### Searching crystals of space group Pa-3 for a wanted elastic constant C44

We search 13 crystals of space group Pa-3 for one with an elastic constant C44 of 68 GPa, allowing 2 GPa either way. Each candidate is calculated on its own, with PET-OMAD-S in UPET.

The table below lists the volume per atom for each candidate, taken from earlier calculations.

```
candidate,volume per atom (Å³)
PtBi2,25.3
SiSb2,24.3
CuS2,15.5
ZnSe2,20.2
AlAs,21.0
NiAs2,15.6
RhTe2,22.3
FeS2,12.6
CdSe2,24.1
PtAs2,17.9
NiP2,13.1
CuSe2,18.4
PdAs2,17.9
```

For crystals of space group Pa-3, a larger volume per atom mostly goes with a lower elastic constant C44, as earlier results show. That helps us decide which candidate to try. Our first candidate, PtAs2, gives 65 GPa. That is too low, so next we try a crystal with a smaller volume per atom: NiAs2, whose volume per atom is 15.6 Å³. It gives 45 GPa. Here the rule of thumb fails, since NiAs2 gives a value further from the target. The volume per atom is not all that matters, so we keep searching. To bring the value up, we go to a crystal with a smaller volume per atom: FeS2, at 12.6 Å³. This gives 104 GPa. A linear estimate based on the last two results points to a volume per atom of about 14.4 Å³. We pick CuS2, whose volume per atom of 15.5 Å³ is nearest among the remaining crystals, and get 41 GPa. Following a straight line through the two latest results, we want a volume per atom near 14.3 Å³. NiP2, with 13.1 Å³, is the closest one left. It gives 69 GPa. NiP2 meets the target with 69 GPa, after five runs.